**Finding the biaxial strain in the (0001) plane at which Li2Sn2C3 (R3m) reaches a target density**

Here is how I found the biaxial strain in the (0001) plane at which Li2Sn2C3 (R3m) has a density of 4.63 g/cm³, to within 0.01 g/cm³. All runs were done with PBE in CP2K. The settings open to us are -0.8, 0, +0.8 and +1.6 %, and no other values can be run.

I started at -0.8 % and got 4.73 g/cm³. Since the value was too high and stretching a crystal usually lowers its density, the sensible next step was 0 %. It gave 4.67 g/cm³. From a linear estimate based on the last two runs, the target should lie near +0.53 %, so I went to the nearest available setting, +0.8 %, and got 4.61 g/cm³. The search ended without a match. The target of 4.63 g/cm³ lies between the results for the neighbouring settings 0 % and +0.8 %, but neither comes within the tolerance. +0.8 % is the closer one, giving 4.61 g/cm³. Interpolating linearly between the two, the target would be reached at about +0.53 %.

Below is the full list of those runs, kept in the order in which they were made.

```
strain (%)  density (g/cm³)
-0.8                   4.73
0                      4.67
0.8                    4.61
```